Targeting a given bulk modulus within crystals that contain calcium

Which of 10 crystals that contain calcium has a bulk modulus of 125.0 GPa within 5.0 GPa? To answer this, the bulk modulus was calculated candidate by candidate using SevenNet-0 in SevenNet 0.13.0.

The candidates and their volumes per atom, as obtained in earlier calculations, are as follows.

| candidate | volume per atom (Å³) |
|---|---|
| Sr2Ca2Sb2O (Imm2) | 28.57 |
| CaZrO2F2 (R3m) | 12.80 |
| Ca2MnFeSi2 (P-4m2) | 19.49 |
| Ca2MgSO6 (Fm-3m) | 10.42 |
| Ba3CaMg2B3O9F3 (R3) | 14.58 |
| Ca3SnS (Pm-3m) | 29.69 |
| CaCu2Se2 (P-3m1) | 19.94 |
| CaHf2PbO6 (P4/mmm) | 14.05 |
| Ca3Ta4SnO14 (R-3m) | 13.49 |
| Ca2Ir3O8 (R-3m) | 13.36 |

Earlier results for crystals that contain calcium show that those with a larger volume per atom mostly have a lower bulk modulus. This trend guided the choice of candidates.

The search starts with Ba3CaMg2B3O9F3, which gives 73.6 GPa.

Since the value falls short of the target, CaZrO2F2 was taken next because of its smaller volume per atom of 12.80 Å³. The result is 124.1 GPa.

This crystal is the one sought, and the search ends after two runs.